Question: at which biaxial strain in the (0001) plane does the in-plane stress of AlB3P2N2 (P3m1) reach −16.14 GPa, within 1.00 GPa? We answer this with r2SCAN+D3(BJ) calculations in VASP. Runs are only possible at -2.4, -1.2, +1.2 and +2.4 %.

Run 1 is at −1.2 % and gives −8.03 GPa.

So far the result is too high. From physics, more stretching needs more tensile stress. The next setting is chosen on the side this points to. −2.4 % gives −16.06 GPa. This value is close enough to the target of −16.14 GPa. The search took two runs.